**Finding the pressure that gives Co2Ni2GePb (P3m1) a wanted lattice parameter a**

For Co2Ni2GePb (P3m1), the lattice parameter a is to be brought to 4.0150 Å, within 0.0010 Å, by choosing the pressure. Calculations with PBEsol in CP2K at different settings settle the question. Here the available settings are 0, 2.5, 5 and 10 GPa, and results exist for no others.

The first run, at 0 GPa, gives 4.0194 Å. We know that pressure usually shortens the lattice parameters. With the value so far too high, this tells us to continue with 5 GPa, and that run yields 4.0079 Å.

A linear estimate based on the last two runs gives about 1.9 GPa. The nearest possible setting, 2.5 GPa, yields 4.0155 Å. This meets the target of 4.0150 Å within the tolerance, which ends the search.